The aim is to determine the pressure at which the volume per atom of SrGeO3 (R32) reaches 11.85 Å³ to within 0.06 Å³. The question is addressed through calculations with rigid-ion Morse in LAMMPS 22 Jul 2025. Runs were possible at 0, 5, 10, 15 and 20 GPa only, and the discussion below is confined to these settings.

Beginning at 0 GPa, the first run returns 12.58 Å³. At 5 GPa, the calculation gives 12.18 Å³. This setting was selected because the preceding value was too high and because pressure lowers the volume per atom. A straight line through the last two results reaches the target at about 9.1 GPa. The nearest available setting is 10 GPa, which gives 11.84 Å³. With this result, the target of 11.85 Å³ is met within the tolerance, and the search concludes after three runs.